To find the uniaxial strain along z at which ZnF2 (rutile) has a pressure of −2.51 GPa (within 0.10 GPa), I ran a series of PBEsol calculations with the unnamed code. Keep in mind that the available settings are limited to +0.6, +1.8, +2.4 and +3 %.

At +1.8 %, the first result is −2.21 GPa. At this point the result is too high. We know that stretching a crystal lowers the pressure in it, so the search moves to +3 %, and that run gives −3.56 GPa. The target lies between the results at +1.8 % and +3 %, so the next run is at +2.4 %, in between, and it gives −2.90 GPa. Since +1.8 % and +2.4 % are neighbours and their results fall on either side of −2.51 GPa, there is no setting left between them to try. Neither is within the tolerance, so the best we can report is +1.8 % with −2.21 GPa, along with a linear estimate of about +2.06 % for where the target would be reached.